# Search over biaxial strain in the (001) plane for a target density in SrCaTi2O6 (I-42m)

The aim is to find the biaxial strain in the (001) plane that brings the density of SrCaTi2O6 (I-42m) to 4.835 g/cm³, within 0.010 g/cm³. We answer this with PBEsol in Quantum ESPRESSO. The available settings are limited to -4.5, -3, -1.5 and 0 %.

A first run at 0 % gives a value of 4.646 g/cm³. So far the result is too low. From physics, stretching a crystal usually lowers its density. This points to -1.5 %, and the run gives 4.738 g/cm³.

From a straight line through the two most recent runs, the target lies at roughly -3.1 %. At -3 %, the closest available setting, we find 4.830 g/cm³. The result meets the target of 4.835 g/cm³ within the tolerance, so the search stops after three runs.

The following table collects every run from this section, in the order of execution.

```
strain (%),density (g/cm³)
0,4.646
-1.5,4.738
-3,4.830
```